The aim is to identify which of 13 crystals that contain gallium has a band gap of 1.8 eV within 0.1 eV. Candidates are calculated one after another with HSE06@PBE in GPAW. The geometries are those obtained from an earlier relaxation with PBE.

The following table gives the known mean atomic mass of every candidate.

```
candidate    structure  mean atomic mass (u)
GaInAsP             P1                 72.61
Al2GaSb2P         P3m1                 66.36
AlGa4P5            I-4                 46.07
AlGa2P3           Imm2                 43.23
YGaN2             P3m1                 46.66
Ga2BP3              Pm                 40.53
Ga2In3BN6         P3m1                 48.23
AlGaAu2S4          I-4                 77.36
GaHO2            P2_13                 25.68
Ga3AsP2         C222_1                 57.67
Al2GaP3          I-4m2                 36.10
AlGaIn2S6        P-6m2                 51.87
Al2GaIn2Sb5         Cm                 96.21
```

For crystals that contain gallium, it is known from earlier results that a higher mean atomic mass is mostly accompanied by a smaller band gap. This trend is used to select the next candidate. As the first candidate, Al2GaP3 is calculated, and its band gap comes out as 2.3 eV. The last result exceeds the target. A candidate with a higher mean atomic mass is therefore calculated: YGaN2 (46.66 u), which yields 1.8 eV. The search ends here, since this crystal reaches the target of 1.8 eV within the tolerance after two runs.